For Cd2SeS (P3m1), the biaxial strain in the (11-20) plane giving a volume per atom of 26.99 Å³ within 0.10 Å³ is located with Stillinger-Weber calculations in LAMMPS 22 Jul 2025. Computations were restricted to -1.5, 0, +1.5 and +3 %.

At +1.5 %, the first run yields 26.79 Å³. +3 % is chosen next because the value is too low and stretching a crystal usually gives it more volume. It gives 27.36 Å³. The target of 26.99 Å³ falls between the results for +1.5 % and +3 %, two adjacent settings, and no available setting reaches it within tolerance. The closest run is +1.5 %, giving 26.79 Å³. Straight-line interpolation puts the target at roughly +2.0 %.